Question: which of 9 crystals that contain tantalum has a density of states near the Fermi level of 1.427 states/eV per atom, within 0.030 states/eV per atom? The density of states near the Fermi level is calculated for one candidate at a time with PBEsol in FLEUR MaX-R8.1. The crystal structures had been relaxed with PBE before these calculations.

Already available for all candidates is the mean atomic mass, shown below.

| candidate | structure | mean atomic mass (u) |
|---|---|---|
| TaAl3 | I4/mmm | 65 |
| TiTaMo4 | Amm2 | 102 |
| TiTaC2 | P4/mmm | 63 |
| TaN | WC type | 97 |
| HfTa2NbC4 | Cmmm | 85 |
| TaMo3C4 | Cmmm | 65 |
| TaGe | zinc blende | 127 |
| TaCo6W | P4/mmm | 90 |
| TaNb | Cmmm | 137 |

Among crystals that contain tantalum, a higher mean atomic mass has mostly gone with a higher density of states near the Fermi level in earlier results, and the search uses this as a guide.

The first candidate is TaCo6W, and its density of states near the Fermi level comes out as 0.976 states/eV per atom. With the result too low, the search moves to TaGe, whose mean atomic mass is 127 u, a higher value. It yields 0.858 states/eV per atom. Contrary to the trend, TaGe moves the result away from the target. The search proceeds with mean atomic mass as a rough guide only. Since the result falls short, TaNb is chosen for its higher mean atomic mass of 137 u. Result: 1.441 states/eV per atom. Target of 1.427 states/eV per atom met. This crystal is the one the search was after.